The task is to find the strain along [11-20] under uniaxial stress at which the band gap of Zn4CdSeS4 (R3m) reaches 1.267 eV, within 0.010 eV. Each run is a PBEsol calculation in VASP. The workflow accepts -3.6, -2.4, -1.2 and 0 % as settings and no others.

At 0 %, the first run yields 1.396 eV. With the first run at an end of the range and its value too high, only one direction is left to explore. The workflow continues with -2.4 %: 1.274 eV. That lies within the tolerance, which ends the search.